## Choosing the strain along [001] under uniaxial stress that gives Er (fcc) a target density of states near the Fermi level

Let us find the strain along [001] under uniaxial stress at which Er (fcc) reaches a density of states near the Fermi level of 7.609 states/eV per atom, to within 0.004 states/eV per atom. We try settings one at a time, calculating each with VASP at the r2SCAN+D4 level. Keep in mind that the geometries come from an earlier relaxation with PBEsol. Keep in mind that results can be obtained for -1.6, -0.8, 0, +0.8 and +1.6 % only, so those are the settings we can check.

At +1.6 %, the first calculation gives 7.619 states/eV per atom.
We began at one end of the range and got a value above the target. The search can only continue in one direction now. Trying 0 % gives 7.593 states/eV per atom.
Using a linear estimate through the last two points gives about +0.98 %. The nearest setting is +0.8 %, and there the value is 7.609 states/eV per atom.
That is close enough to the target of 7.609 states/eV per atom, and we can stop.

All of the runs so far are collected in the following table, listed in the order they were made.

```
strain (%)  DOS within 0.2 eV of the Fermi level (states/eV per atom)
1.6                                                             7.619
0                                                               7.593
0.8                                                             7.609
```